r2SCAN calculations in Quantum ESPRESSO are used to find at which pressure the band gap of BeS (zinc blende) equals 3.39 eV, within 0.01 eV. Before these calculations, all structures were relaxed with PBEsol. The accessible settings are limited to 0, 3, 6, 9 and 12 GPa, and no intermediate values can be run.

Starting at 12 GPa, the result is 3.33 eV.
Because the opening run used the extreme setting and fell short of the target, the remaining options all lie on one side of it. Next in line is 6 GPa, with a result of 3.45 eV.
A straight line through the last two runs reaches the target at about 9.0 GPa. The nearest available setting is 9 GPa, which gives 3.39 eV.
That result lies within the tolerance, so the search stops here after three runs.